At what share of B replaced by Al does the in-plane Young's modulus of BN (single layer) reach 113 N/m, to within 8 N/m? This question is addressed here by calculations with PBEsol in Quantum ESPRESSO 7.5. The set of settings at which calculations were possible is limited to 0, 33.3, 66.7 and 100 %.

At 66.7 %, the initial run yields 148 N/m. The result exceeds the target, but one run alone does not show which way to move. A second run at 100 % gives 112 N/m. The target is thus reached within the tolerance, and the search ends here. The runs, when interpolated, suggest that the value would equal 113 N/m exactly at about 99.1 %.